The task was to find the biaxial strain in the (001) plane that brought the mean nearest-neighbour distance of MgZr2TiBi2 (Immm) to 3.0038 Å, within 0.0020 Å. Calculations were done with PBE in VASP. The available runs covered -1, 0, +1 and +2 % and no other settings.

The first run, at -1 %, gave 2.9804 Å.

Because stretching a crystal usually moves its atoms apart, and the value so far was too low, we moved to +1 %. It gave 3.0033 Å. That result lay close enough to the target of 3.0038 Å, so no further runs were made.